## Screening crystals that contain selenium for a target minimum direct gap

Using PBE+D3(BJ) in CP2K, the minimum direct gap is calculated for candidates from 10 crystals that contain selenium in turn until one lies within 0.070 eV of 1.491 eV. All structures had previously been relaxed with r2SCAN. Each candidate's mean atomic mass is known beforehand and is given in the table below.

| candidate | structure | mean atomic mass (u) |
|---|---|---|
| Zn3TeSeS | P3m1 | 72 |
| Cd3Se2S | R3 | 88 |
| LiInSe2 | I-42d | 70 |
| MgCd2HgSe4 | Cm | 96 |
| RbAgSe | half-Heusler | 91 |
| RbLiSe | half-Heusler | 57 |
| GaAgSe2 | I-42d | 84 |
| RbNaSe | half-Heusler | 62 |
| Cd3SeS2 | P3m1 | 80 |
| Si3GeSeN4O | P1 | 31 |

The candidates are crystals that contain selenium. For such crystals that contain selenium, earlier results link a higher mean atomic mass with a smaller minimum direct gap in most cases. The choice relies on this link.

For the first candidate, Si3GeSeN4O, the minimum direct gap comes out as 3.686 eV. Above target. Next is Zn3TeSeS, chosen for its higher mean atomic mass (72 u), with the result 0.359 eV. Fitting a straight line to the last two points gives a target mean atomic mass near 58 u. RbLiSe, with 57 u, is the nearest candidate left and gives 2.114 eV. On a linear estimate, the target corresponds to a mean atomic mass of about 62 u. Among the candidates not yet tried, RbNaSe is closest with 62 u. Its result is 1.901 eV. Joining the two most recent results by a straight line indicates a mean atomic mass of about 72 u. Among those left, LiInSe2 (70 u) lies nearest and gives 1.628 eV. No remaining candidate has a mean atomic mass between 70 u and 72 u, which is where the results and the search rule place the wanted crystal. The search therefore ends without a match after five runs. Of the crystals computed, LiInSe2 came closest, with 1.628 eV.